I tried to determine the pressure at which AlN (wurtzite) reaches a basal-plane lattice thermal conductivity at 300 K of 357.29 W/(m K), allowing a deviation of 3.00 W/(m K). All runs were done with PBEsol in GPAW 26.7.0. Runs were possible only at 0, 1.5, 3, 4.5 and 6 GPa, so I had to choose from these values.

I began with a run at 6 GPa, which gave 380.94 W/(m K). The starting setting was already at the limit of the range, and the value was too high, so only one direction was left to search. The run with 3 GPa gave 356.45 W/(m K). The result is within the tolerance, which ended the search after two runs. From an interpolation between the runs, 357.29 W/(m K) itself would be reached at about 3.10 GPa.